Effective electron mass among crystals of four elements

Among 10 crystals of four elements, one with an effective electron mass of 0.163 mₑ, within 0.030 mₑ, was sought. Candidates were calculated one after another with PBEsol, using VASP. The calculations used structures previously relaxed with PBE. Below, each candidate is listed with its band gap, taken from earlier calculations.

| candidate | structure | band gap (eV) |
|---|---|---|
| BaPbSO5 | Cm | 3.4 |
| Lu4ZrSe4O4 | C2/m | 0.6 |
| YAlGa4N6 | Cm | 1.9 |
| Rb2CaMgF6 | Fm-3m | 6.6 |
| BaSrTi2O6 | P4/mmm | 1.7 |
| ZrTi2GeO8 | P2 | 2.6 |
| BaSrCl2F2 | R-3m | 3.8 |
| Cs2RbPb3I9 | P-3m1 | 1.4 |
| Si2GeSnO8 | Pm | 2.0 |
| BaSrHf2O6 | Cmmm | 3.5 |

Earlier results for crystals of four elements showed that those with a larger band gap mostly had a larger effective electron mass, and this guided the choice of candidates.

Rb2CaMgF6 was calculated first. Its effective electron mass was 0.481 mₑ. A candidate with a smaller band gap was needed because the result was too high. BaSrCl2F2, with 3.8 eV, gave 1.087 mₑ. Contrary to the rule of thumb, BaSrCl2F2 gave a value further from the target. The band gap alone did not decide the outcome. A candidate with a smaller band gap was needed because the result was too high. Cs2RbPb3I9, with 1.4 eV, gave 0.173 mₑ. The search ended here, since this was the crystal that had been sought.